# Finding the share of Si replaced by Ga that gives MgZnSi2O6 (R3) the wanted maximum gap near the Fermi level

We looked for the share of Si replaced by Ga at which the maximum gap near the Fermi level of MgZnSi2O6 (R3) comes to 4.304 eV, give or take 0.030 eV. All runs were done with PBE in VASP 6.6.1. The available runs cover 0, 7.14, 12.5 and 25 %, and nothing in between or beyond.

The search begins at 7.14 %, with a result of 4.122 eV. Too low so far. To see which way the value moves, we add a run at 12.5 %, which gives 4.044 eV. The last step went the wrong way, so the next run is on the other side, at 0 %. It gives 4.325 eV. That is within the tolerance, so the search stops here.